A scan over the pressure to reach a wanted density for H2C11OF4 (P-1)

This search asks which pressure gives H2C11OF4 (P-1) a density of 2.198 g/cm³, within 0.020 g/cm³. The calculations are done with r2SCAN+D3(BJ) in the unnamed code. Runs can be done at 0, 2, 4 and 6 GPa, but not at any setting in between or beyond.

The search begins at 0 GPa, with a result of 1.987 g/cm³.

Physics helps here: pressure raises the density. As the current value is too low, we move to 2 GPa. The result is 2.185 g/cm³. That is close enough to the target of 2.198 g/cm³, so the search ends after two runs.